The search covers 14 crystals with the wurtzite structure. Sought: a transverse speed of sound of 4.274 km/s within 0.200 km/s, calculated with LDA in SIESTA 5.4.2, one candidate per run.

Candidates and their mean nearest-neighbour distance from prior calculations:

| candidate | mean nearest-neighbour distance (Å) |
|---|---|
| GaAs | 2.438 |
| GaN | 1.936 |
| CdO | 2.165 |
| ZnSe | 2.437 |
| BP | 1.952 |
| InAs | 2.621 |
| CdS | 2.486 |
| ZnS | 2.312 |
| ZnO | 1.942 |
| CdTe | 2.790 |
| HgS | 2.497 |
| ZnTe | 2.627 |
| CdSe | 2.612 |
| AlN | 1.877 |

The choice of candidate relies on earlier results for crystals with the wurtzite structure, in which a larger mean nearest-neighbour distance mostly came with a lower transverse speed of sound.

First run on ZnO: 2.327 km/s. A smaller mean nearest-neighbour distance should raise the result. Candidate AlN (1.877 Å) gives 6.082 km/s. A linear estimate through the last two points gives a mean nearest-neighbour distance of about 1.908 Å. Candidate GaN (1.936 Å) is nearest and gives 4.218 km/s. That matches the target within tolerance. The search ends with this crystal.